The objective was a band gap of 1.301 eV, within 0.080 eV, from one of 11 crystals that contain magnesium. Candidates were calculated one after another in VASP 6.6.1 with PBEsol. The table below records the mean nearest-neighbour distance of each candidate, as obtained in earlier calculations.

| candidate | structure | mean nearest-neighbour distance (Å) |
|---|---|---|
| MgHfHg2Se4 | P-3m1 | 2.5927 |
| MgZnCdHgS4 | P3 | 2.4239 |
| MgCdS2 | P-4m2 | 2.4658 |
| Mg2Zr | cubic Laves | 2.9993 |
| Mg3Zn4CdO8 | P3m1 | 1.9805 |
| MgHgGeSnO6 | R3 | 1.9814 |
| MgCo3O4 | Pm | 1.9100 |
| Mg3SbAs | P2/m | 2.7313 |
| Mg5Pb | R32 | 3.1855 |
| MgHf2Nb | Pmm2 | 2.9476 |
| Sr2MgSi2O7 | P-42_1m | 1.8096 |

Among crystals that contain magnesium, earlier data showed mean nearest-neighbour distance and band gap mostly moving in opposite directions: a larger mean nearest-neighbour distance usually meant a smaller band gap. Candidates were picked accordingly. Run one was done for Sr2MgSi2O7 and gave 4.508 eV. The value was above the target. MgHf2Nb followed, with a larger mean nearest-neighbour distance of 2.9476 Å, and yielded 0.000 eV. By linear estimate, the target corresponded to a mean nearest-neighbour distance of about 2.6192 Å. MgHfHg2Se4 was the closest remaining match at 2.5927 Å and gave 0.000 eV. With the result too low, the search moved to a smaller mean nearest-neighbour distance: MgHgGeSnO6 (1.9814 Å), which gave 1.261 eV. This crystal fulfilled the target, 1.301 eV, and the search ended after four runs.